This search looks for the pressure that gives LiCu2Si (Heusler) a lattice parameter a of 5.60 Å ± 0.01 Å. The runs are made with PBEsol in Quantum ESPRESSO 7.5. The available settings are limited to 0, 5, 10, 15 and 20 GPa.

The first run is at 0 GPa and gives 5.67 Å. So far the value is too high. It is known that pressure usually shortens the lattice parameters. This points to 10 GPa as the next setting. The result is 5.54 Å. A straight line through the last two runs reaches the target near 5.4 GPa. The nearest available setting is 5 GPa, which gives 5.60 Å. This matches the target of 5.60 Å within the tolerance. The search stops here.